Target: a median optical transition energy of 7.22 eV for SiC (P3m1), within 0.01 eV. Setting varied: strain along [1-100] under uniaxial stress. Method: PBEsol in VASP 6.6.1. Only the settings -2, -1, 0, +1 and +2 % can be used here, so any value in between has to be judged from these runs.

The first run, at +1 %, gives 7.14 eV.

This falls short of the target, but the direction of change is not yet known. A run at -1 % gives 7.22 eV.

This is acceptably close to the target of 7.22 eV, so the search is complete.